Which pressure brings the lattice parameter a of ScTiN2 (P4/mmm) to 3.002 Å, within 0.002 Å, can be answered with LDA calculations in CP2K 2026.2, and that is what was done here. Keep in mind that the available settings are limited to 0, 5, 10 and 15 GPa.

Starting at 5 GPa, the calculation yields 3.019 Å. At this point the result is too high. We know that pressure usually shortens the lattice parameters, so the search moves to 10 GPa, and that run gives 3.002 Å. That falls within the tolerance, so no further runs are needed.